Calculations with PBE in VASP are used to determine the biaxial strain in the (001) plane at which the mean nearest-neighbour distance of NbAs (I4_1md) equals 2.6055 Å, within 0.0020 Å. Runs can be performed at -2.4, -1.2, 0, +1.2 and +2.4 %, and at no other setting.

The search starts at 0 %, with a result of 2.6326 Å.

It is known that stretching a crystal usually moves its atoms apart. As the value was too high, the search moved to -2.4 %, and the result was 2.6046 Å.

The result agrees with the target of 2.6055 Å within the tolerance, so no further runs were made.

By interpolation between the runs, the value 2.6055 Å corresponds to about -2.32 %.